**Which pressure gives ZnCu (CsCl type) the wanted volume per atom**

Runs with PBEsol in the unnamed code determine at which pressure the volume per atom of ZnCu (CsCl type) equals 11.43 Å³, within 0.04 Å³. For this question, the workflow performs runs at 0, 4, 8 and 12 GPa and at no intermediate setting.

Starting at 0 GPa, the calculation gives 12.31 Å³.

Because pressure lowers the volume per atom, a result that is too high points to 4 GPa as the next setting. That run gives 11.98 Å³.

A straight line through the two latest results meets the target near 10.7 GPa, so the next run uses 12 GPa and returns 11.44 Å³.

This value falls within the tolerance, and the search concludes.

All runs described above appear in the table below, in the order in which they ran.

```
pressure (GPa),volume per atom (Å³)
0,12.31
4,11.98
12,11.44
```